Share of P replaced by As as a handle on the mean nearest-neighbour distance of GaP (zinc blende)

Let's find, for GaP (zinc blende), the share of P replaced by As at which the mean nearest-neighbour distance is 2.43 Å, allowing 0.01 Å either way. The calculations are done with LDA in CP2K 2026.2. Here the choice is fixed in advance: a run is possible at 0, 25, 50, 75 and 100 % and at no other setting.

Our first run is at 0 %, and it returns 2.34 Å. Because the first run used an extreme setting and undershot, every remaining candidate lies on the same side. Next up is 25 %, and it comes out at 2.36 Å. We moved toward the target but fell short. Continuing in the same direction to 50 % gives 2.37 Å. Still short of the target after that step, so the next run goes further, to 100 %. It gives 2.43 Å. So we are within the tolerance of the target and can stop here.